## Tuning the maximum gap near the Fermi level of BeCl2 (Ibam) by share of Cl replaced by Se

Which share of Cl replaced by Se gives BeCl2 (Ibam) a maximum gap near the Fermi level of 4.312 eV, within 0.060 eV? Runs with r2SCAN+D3(BJ) in GPAW 26.7.0 settle it. Calculations can be done at 0, 5, 12.5 and 25 % and at no other setting.

At 0 % the result is 7.041 eV. Starting at the extreme setting left a value that is too high. Every remaining setting lies on one side. The next run uses 5 % and gives 4.458 eV. Still short of the target after a step in the right direction. At 12.5 % the result is 4.300 eV. This meets the target of 4.312 eV within the tolerance, and the search ends after three runs.